Here is a search problem. Which of these 10 crystals of two elements has a band gap of 2.8 eV to within 0.2 eV? We answer it with VASP at the HSE06 level, one candidate after another.

The table below gives the mean atomic mass of each candidate, which is known beforehand.

| candidate | structure | mean atomic mass (u) |
|---|---|---|
| AlN | wurtzite | 20 |
| SnS | zinc blende | 75 |
| AlN | rock salt | 20 |
| CdSe | CsCl type | 96 |
| GaN | wurtzite | 42 |
| SnSe2 | R3m | 92 |
| SiO2 | P4_2/nmc | 20 |
| La2O3 | P-62m | 65 |
| CaS | rock salt | 36 |
| Mg2Sn | antifluorite | 56 |

This trend holds for crystals of two elements in earlier results: a higher mean atomic mass mostly comes with a smaller band gap. It helps us decide which candidate to try. The first candidate is AlN (rock salt). Its band gap comes out as 6.1 eV. That's above the target. Next is La2O3, whose mean atomic mass is higher at 65 u, and it gives 2.8 eV. That matches the target of 2.8 eV, so the search ends with this crystal.